### Tuning the band gap of Ta2O5 (Cmmm) by strain along [010] under uniaxial stress

At what strain along [010] under uniaxial stress does the band gap of Ta2O5 (Cmmm) reach 2.66 eV, within 0.01 eV? Calculations with r2SCAN+rVV10 in VASP were used to find out. Structures were relaxed with PBE first, and the properties were then calculated on those fixed structures with a different method. Calculations are available only at the following settings: -2, -1, 0, +1 and +2 %.

At 0 %, the starting point, the result is 2.60 eV. That is too low, and one run alone does not show which way to move, so a second run was made at +2 %. It gives 2.66 eV. That meets the target within the tolerance, which ends the search after two runs.